Search over biaxial strain in the (111) plane for a target in-plane stress in ZrCu (CsCl type)

We run VASP 6.6.1 with PBEsol at several values of the biaxial strain in the (111) plane until the in-plane stress of ZrCu (CsCl type) lies within 0.600 GPa of -5.973 GPa. We restrict the calculations to the settings -3, -1.5, +1.5 and +3 %, since the setup admits no others.

The first run, at +3 %, gives 5.582 GPa. The current value is too high. Since more stretching needs more tensile stress, the search moves to +1.5 %, which gives 2.854 GPa. A linear estimate from the last two runs places the target near -3.4 %. We run at -3 %, the closest setting available, and obtain -5.771 GPa. The result meets the target of -5.973 GPa within the tolerance, so the search stops here.